For MgO (rock salt), the question is which thickness of a film with (001) faces yields an electron affinity of 1.48 eV, within 0.02 eV. The answer is sought through r2SCAN calculations performed with VASP 6.6.1. Results can be obtained at 4.2, 6.3, 8.4 and 10.5 Å. Intermediate or additional settings are not available.

Starting at 8.4 Å, the value obtained is 1.20 eV.

Since the value is too low and the direction is not yet known, 4.2 Å is tried next. The result is 1.48 eV.

This lies within the tolerance, and the search ends here.